Search over pressure for a given band gap of Cu2O (Pn-3m)

Which pressure brings the band gap of Cu2O (Pn-3m) to 0.74 eV, within 0.01 eV? Calculations with PBEsol+D3(BJ), done in GPAW 26.7.0, settle this. Runs are possible only at 0, 3, 6 and 9 GPa.

At 3 GPa, the first run gives 0.64 eV. The value so far is too low. A second run follows at 0 GPa, to see which way to go. Result: 0.59 eV. A linear estimate from the last two runs gives about 9.0 GPa. The run is made at 9 GPa, the nearest setting. Result: 0.74 eV. This matches 0.74 eV within the tolerance. The search stops after three runs.

All runs described above are given below, in order.

```
pressure (GPa)  band gap (eV)
3                        0.64
0                        0.59
9                        0.74
```